### Mean nearest-neighbour distance of ScPb2SbO6 (P4/mmm) as a function of strain along [110] under uniaxial stress

Target: a mean nearest-neighbour distance of 2.1805 Å for ScPb2SbO6 (P4/mmm), to within 0.0007 Å. Variable: strain along [110] under uniaxial stress. Calculations: MACE-MPA-0, MACE 0.3.16. Calculations are available only at -3, -2, -1 and 0 %.

Starting at 0 %, the value obtained is 2.1838 Å. It is known that stretching a crystal usually moves its atoms apart. As the value so far is too high, the search continued with -1 %. The result was 2.1800 Å. This meets the target within the tolerance. No further runs were made. Interpolation between the runs puts the exact value of 2.1805 Å at about -0.87 %.